Goal for Ni8Si7Ge (Cm): find the biaxial strain in the (001) plane at which its density reaches 6.248 g/cm³, within 0.005 g/cm³. We calculate this with MACE-MPA-0 in MACE. The available settings are limited to -1.5, -1, -0.5 and 0 %, and the answer must be sought among these.

Starting point −1 %, result 6.309 g/cm³. The value so far is too high. Since stretching a crystal usually lowers its density, the next run uses 0 %, which gives 6.245 g/cm³. Close enough to 6.248 g/cm³, so we're done.